## Search over pressure for a target mean nearest-neighbour distance of Si2N2O (Cmc2_1)

Calculations with AM05 in SIESTA 5.4.2 are used to find the pressure at which the mean nearest-neighbour distance of Si2N2O (Cmc2_1) comes to 1.6753 Å, within 0.0004 Å. The runs are limited to 0, 1.5, 3 and 6 GPa, and no other settings can be calculated.

A first run was made at 0 GPa, giving 1.6788 Å.

It is known that pressure usually brings the atoms closer together. As the current value is too high, 3 GPa is chosen for the next run, and a value of 1.6741 Å is obtained.

Since the target falls between the values at 0 GPa and 3 GPa, a run at 1.5 GPa, between the two, was made and gave 1.6763 Å.

No available setting meets the tolerance. The results for the neighbouring settings 1.5 GPa and 3 GPa enclose the target of 1.6753 Å, and the closer of the two is obtained with 1.5 GPa, at 1.6763 Å. Linear interpolation between them places the target at about 2.2 GPa.